The task is to find, among 11 crystals that contain aluminium, one with an electronic permittivity of 3.806 ± 0.200. Candidates are calculated one by one with r2SCAN in the unnamed plane-wave code.

For each candidate, the band gap is already known from earlier calculations. The values follow.

| candidate | structure | band gap (eV) |
|---|---|---|
| YAl3O6 | R3 | 5.9 |
| ScAlGa2N4 | P-42m | 3.0 |
| Al3GaHg2Se4 | Cm | 1.7 |
| Zn2AlAgSe2S2 | Fmm2 | 2.0 |
| Al3As2P | Imm2 | 1.8 |
| YSc2AlN4 | R3m | 0.6 |
| LuYAl2O6 | Imm2 | 5.1 |
| AlAgTeSe | I2_12_12_1 | 1.6 |
| GaAlN2 | P4/mmm | 1.7 |
| Al2GeSe | I-42d | 1.5 |
| YSc3AlN5 | R3m | 0.5 |

Earlier results on crystals that contain aluminium give a trend. Where the band gap is larger, the electronic permittivity is mostly lower. The choice of candidate follows it. Zn2AlAgSe2S2 goes first and gives 5.863. That is too high. The next candidate has a larger band gap. It is ScAlGa2N4, at 3.0 eV, and it gives 5.521. This is above the target. A candidate with a larger band gap is needed, and LuYAl2O6 (5.1 eV) is chosen. It gives 3.915. This crystal matches the target. The search ends after three runs.